This search looks for a crystal with a density of 3.164 g/cm³, within 0.100 g/cm³, among 10 crystals of space group I-42d that contain sulfur. Each candidate is calculated separately with PET-OMAD-S as implemented in UPET.

The mean atomic mass of each candidate is already known and is listed below.

```
candidate	mean atomic mass (u)
LiInS2	46.5
AgBS2	45.7
CdZnS2	60.5
NaAlS2	28.5
GaAuS2	82.7
InAuS2	94.0
AuBS2	68.0
CuBS2	34.6
LiGaS2	35.2
La2CdS4	74.1
```

Earlier results show that for crystals of space group I-42d that contain sulfur the density is mostly higher when the mean atomic mass is higher. The choice of candidates follows this trend. Starting with NaAlS2, the calculated density is 2.122 g/cm³. With the value too low, the next choice is AgBS2, whose mean atomic mass of 45.7 u is higher. The calculation gives 4.842 g/cm³. From the last two results, a linear estimate locates the target at a mean atomic mass of about 35.1 u. LiGaS2, at 35.2 u, is the closest candidate left and gives 2.969 g/cm³. With a target of 3.164 g/cm³, the search yields no match after three runs. The results and the guiding rule indicate a mean atomic mass between 35.2 u and 45.7 u for the wanted crystal, but the untried candidates all lie outside this interval. The result nearest to it was that of LiGaS2, 2.969 g/cm³.